## Finding the biaxial strain in the (001) plane that sets the minimum direct gap of GeO2 (rutile)

For GeO2 (rutile), the biaxial strain in the (001) plane is adjusted until the minimum direct gap comes to 2.151 eV, within 0.030 eV. The minimum direct gap is calculated with r2SCAN in VASP 6.6.1. Runs are available only at -3, -1.5, 0, +1.5 and +3 %.

Run one is at -3 % and gives 2.777 eV. The starting setting was the most extreme one available. Its value exceeded the target. Settings on the far side do not exist, so the search moved the other way. With 0 %, the value is 2.399 eV. A straight line through the last two results meets the target near +2.0 %. The run at +1.5 % gives 2.256 eV. The last two runs, joined by a straight line, point to about +2.6 %. The next run is at +3 %, the nearest setting. It gives 2.147 eV. The target of 2.151 eV is reached within the tolerance. The search ends here after four runs.